Which pressure yields a band gap of 2.754 eV (within 0.010 eV) for LiNbO3 (R-3c)? We answer with PBE calculations in CP2K. All structures were relaxed with PBEsol before these calculations. Only 0, 4, 8, 12 and 16 GPa are available as settings for the runs.

We start at 0 GPa and obtain 2.526 eV.

The first run uses the extreme setting and gives a value that is too low. Only settings on one side remain, so the search moves to 8 GPa, which gives 2.679 eV.

The last two runs, joined by a straight line, reach the target near 11.9 GPa. The run at 12 GPa, the nearest setting, returns 2.720 eV.

The linear estimate from the last two runs points to about 15.3 GPa. We run at 16 GPa, the closest available setting, and obtain 2.748 eV.

The result meets the target 2.754 eV within the tolerance, and we stop here after four runs.